The task is to determine the strain along [0001] under uniaxial stress at which the mean nearest-neighbour distance of AgBiSe2 (R-3m) reaches 2.9345 Å, within 0.0009 Å. This is addressed by calculations with PBE in CP2K 2026.2. Only the following settings can be evaluated: -1.5, 0, +1.5 and +3 %.

A first calculation at 0 % yields 2.9207 Å.

The value so far is too low. Since stretching a crystal usually moves its atoms apart, the next run uses +3 %, which gives 2.9341 Å. This satisfies the tolerance, and the search is concluded.